## The density of crystals that contain sodium: finding a suitable crystal

Our task is to find, among 10 crystals that contain sodium, a crystal whose density equals 4.83 g/cm³ within 0.10 g/cm³. Calculations with SevenNet-l3i5 in SevenNet are carried out for one candidate at a time. For all candidates, the mean atomic mass is known in advance. The values are as follows.

| candidate | structure | mean atomic mass (u) |
|---|---|---|
| NaYZr2O6 | Pmm2 | 39 |
| NaNbO3 | R3c | 33 |
| NaInO2 | P4mm | 42 |
| Na2Mg2CS | P4mm | 23 |
| Na2Mg2SeC | Pmm2 | 31 |
| NaGdO2 | I4_1/amd | 53 |
| Na6TaNbO16 | C2 | 28 |
| Na2NiO2 | Immm | 27 |
| NaTaAs2 | R-3m | 88 |
| NaScO2 | I4_1/amd | 25 |

The choice is guided by a tendency seen in earlier results for crystals that contain sodium: a higher mean atomic mass mostly goes with a higher density. The first calculation, for NaScO2, yields a density of 3.55 g/cm³. This is too low, so a crystal with a higher mean atomic mass is taken next: NaYZr2O6, with a mean atomic mass of 39 u. It gives 4.20 g/cm³. A straight line through the last two results puts the target at a mean atomic mass of about 53 u. Of the remaining candidates, NaGdO2 comes nearest (53 u), and it gives 6.05 g/cm³. A linear estimate from the last two results places the target near a mean atomic mass of 44 u. The closest remaining candidate is NaInO2, with 42 u. It yields 4.85 g/cm³. The result matches the target of 4.83 g/cm³ within the tolerance, so this is the crystal we were looking for.